The aim is to find, among 11 crystals that contain gallium, one with a band gap of 0.8 eV, within 0.1 eV. Candidates are calculated one after the other with r2SCAN in the unnamed plane-wave code. Earlier calculations give the mean nearest-neighbour distance of each candidate:

```
candidate,mean nearest-neighbour distance (Å)
TiGa2Ag (P-6m2),2.7678
GaInBN3 (P3m1),1.7863
Sc2Ga2As3N (I4/mmm),2.3583
ZnGa2CdCu2S6 (P1),2.3004
Ga2O3 (Pna2_1),1.8715
YAlGaInO6 (R3),1.9652
Sc2GaIn2N5 (R-3m),2.2435
Al3Ga2Sb2P3 (R3m),2.4241
Ga2InN3 (C222_1),1.9869
Ga7BAs8 (Pm),2.3334
Na2GaCoO4 (C2/m),2.0461
```

The search is guided by earlier results for crystals that contain gallium, in which a larger mean nearest-neighbour distance mostly came with a smaller band gap. For Sc2Ga2As3N, the first candidate, the band gap is 0.0 eV. The result falls short of the target. Next comes Sc2GaIn2N5, whose mean nearest-neighbour distance is smaller at 2.2435 Å. Result: 2.1 eV. The last two results define a straight line that reaches the target at a mean nearest-neighbour distance of about 2.3146 Å. The next candidate, ZnGa2CdCu2S6 (2.3004 Å), gives 0.8 eV. The search ends with this crystal.